The biaxial strain in the (010) plane at which the volume per atom of Na2Cu4S3 (C2/m) equals 16.46 Å³ within 0.05 Å³ is sought. Calculations are carried out with SevenNet-0 in SevenNet. The available settings are limited to -2.4, -1.2, 0, +1.2 and +2.4 %, and no runs are possible at other values.

Starting at 0 %, the first result is 16.69 Å³.

So far the result is too high. It is known that stretching a crystal usually gives it more volume. The search is therefore moved to -2.4 %, and 16.18 Å³ is obtained.

From a linear estimate based on the last two results, the target is expected near -1.1 %. The closest setting that can be used is -1.2 %, where 16.43 Å³ is obtained.

The target is thereby met within the tolerance, so no further runs are made.